Here the strain along [110] under uniaxial stress serves as the setting to be tuned. The goal is a volume per atom of 22.589 Å³ for Cu2ZnSnSe4 (I-42m), within 0.010 Å³, as calculated with PBEsol in the unnamed plane-wave code. Only the settings -2.4, -1.6, -0.8 and 0 % are accessible in the calculations.

Starting at 0 %, the calculation returns 22.650 Å³.

It is known that stretching a crystal usually gives it more volume. With the current value too high, this fixes the side on which the next setting lies. The run at -0.8 % gave 22.587 Å³.

With this result, the target of 22.589 Å³ is met within the tolerance. The search is complete.

Interpolation between the calculated points gives about -0.775 % for exactly 22.589 Å³.